Among 13 crystals of two elements, a crystal with a bulk modulus of 196 GPa, within 10 GPa, is sought. The candidates are calculated individually with r2SCAN in the unnamed plane-wave code. The table below lists the volume per atom of each candidate, taken from previous calculations.

```
candidate     structure  volume per atom (Å³)
TaC           rock salt                  11.1
Nb2O5              C2/m                  14.0
Mo2N           I4_1/amd                  12.0
PbF2           fluorite                  17.3
TlF                Pbcm                  21.9
VO2              rutile                   9.7
NiO2               R-3m                  10.3
SiO2              Fd-3m                  16.9
SiS2               Ibam                  26.5
K2S        antifluorite                  34.0
MoGe2            I4/mmm                  15.0
VN            rock salt                   8.6
CoSi2          fluorite                  12.5
```

In earlier results for crystals of two elements, the volume per atom and the bulk modulus mostly move in opposite directions, so that a larger volume per atom tends to accompany a lower bulk modulus. This informs the choice of candidate.

The first candidate is MoGe2, with a bulk modulus of 176 GPa. Since the value falls short of the target, the next candidate has a smaller volume per atom. This is Nb2O5 (14.0 Å³), which yields 153 GPa. The result for Nb2O5 moved away from the target, contrary to the rule of thumb, so volume per atom is not all that matters. The search continues. Being too low, the last result points to a smaller volume per atom. TaC, with 11.1 Å³, is calculated next and gives 339 GPa. The straight line through the two most recent results reaches the target near a volume per atom of 13.3 Å³. CoSi2, with 12.5 Å³, is the closest candidate left. Its result is 197 GPa. With this result inside the tolerance, the crystal is identified and the search stops.